At what thickness of a film with (111) faces does the density of states near the Fermi level of Al3Co (Cu3Au type) come to 0.48 states/eV per atom, give or take 0.01 states/eV per atom? This search answers the question with PBE calculations run in FLEUR MaX-R8.1. The crystal structures used here had been relaxed beforehand with PBEsol. Runs are available at 6.5, 8.7, 10.9 and 13 Å and at no other settings.

We begin at 6.5 Å and obtain 0.65 states/eV per atom. With the first run at a limit of the range and its value too high, the remaining choices all lie on one side. The run at 10.9 Å yields 0.48 states/eV per atom. With 0.48 states/eV per atom at 10.9 Å, the target is met, and the search ends after two runs.